The pressure at which KNbSe3 (R3m) has a lattice parameter c of 9.0563 Å (tolerance 0.0200 Å) is determined from a series of PBE calculations with VASP. Calculations are available only at 0, 1.5, 3 and 4.5 GPa.

Starting at 0 GPa, the value obtained is 9.2171 Å. The result is too high. The next setting, 3 GPa, was taken on the side indicated by the fact that pressure usually shortens the lattice parameters. It gave 8.9430 Å. By a linear estimate from the two latest runs, the target lies at about 1.8 GPa. The run is made at 1.5 GPa, the nearest possible setting, and gives 9.0619 Å. This is within the tolerance of the target, and the search ends.